Using PET-OMAD-S in UPET, I looked for the strain along [100] under uniaxial stress at which the transverse strain of ZrHfSi2O8 (C222) equals -0.151 % to within 0.030 %. Only the following settings could be computed: -1, -0.5, +0.5 and +1 %.

The first calculation, at -0.5 %, comes out at 0.178 %.

So far the value was too high. It is well established that a crystal that is stretched in one direction usually shrinks across it, so the next setting to try was +1 %, and it gave -0.331 %.

The linear estimate from the last two runs is about +0.47 %. The nearest setting I can use is +0.5 %, which gives -0.163 %.

So +0.5 % does it, giving -0.163 %. The search needed three runs.